Finding a wanted volume per atom among crystals that contain potassium

We search 10 crystals that contain potassium for a volume per atom of 29.5 Å³ within 0.9 Å³, computing one candidate at a time with PBE in VASP 6.6.1. For each candidate you already know the mean atomic mass, as listed here.

```
candidate   structure  mean atomic mass (u)
K2MgF4         I4/mmm                  25.5
K4P3Br3            Cm                  48.9
KLaWO4           I4mm                  60.8
K3ZnHg2Sb3        R32                 105.5
KSbO2            R-3m                  48.2
K2FeAgH6       P4/mmm                  24.8
K2TaAgS4         Fddd                  61.9
K2PdAs2          Cmcm                  66.9
KIn2Co4        I4/mcm                  72.1
K2SnBr6        P4/mnc                  75.1
```

Among crystals that contain potassium, those with a higher mean atomic mass mostly have a larger volume per atom in earlier results, and this guides our choice.

The first candidate is K2SnBr6, and its volume per atom comes out as 35.5 Å³. That is too high, so the next candidate has a lower mean atomic mass: K2TaAgS4, with 61.9 u. It gives 29.2 Å³. That matches the target of 29.5 Å³, and the search ends after two runs.